Our target is a band gap of 0.218 eV for GeSnSe2S2 (single layer), within 0.008 eV, and the setting to vary is the strain along a shortest lattice vector under uniaxial stress. Each run is a PBEsol calculation in SIESTA. Only certain settings are open to the calculations here, namely -2, -1, 0, +1 and +2 %.

The first run, at -2 %, gives 0.147 eV. The search began at an extreme setting, and the result came out too low. That leaves settings on one side only. Trying 0 % next gives 0.248 eV.

On a straight line through the last two points, the target falls at about -0.6 %. The closest setting we can use is -1 %, and it yields 0.223 eV. This falls within the tolerance of the target, and the search ends after three runs.